## Adjusting the biaxial strain in the (001) plane until Y2SiGeO7 (Cm) has the wanted minimum direct gap

The question is at which biaxial strain in the (001) plane the minimum direct gap of Y2SiGeO7 (Cm) reaches 4.48 eV, within 0.01 eV. I answer it with WC calculations in SIESTA. I relaxed the crystal structures beforehand with PBEsol, a different method from the one behind these values. Keep in mind that the setup allows -1, 0, +1 and +2 % and nothing else.

My first run is at +1 %. It gives 4.39 eV.
The value lies below the target. To find the direction, I add a run at +2 %, which gives 4.31 eV.
A straight line through the last two results points to about -0.1 %. I run 0 %, the closest setting available, and it gives 4.48 eV.
This meets the target 4.48 eV within the tolerance, so no further runs are needed.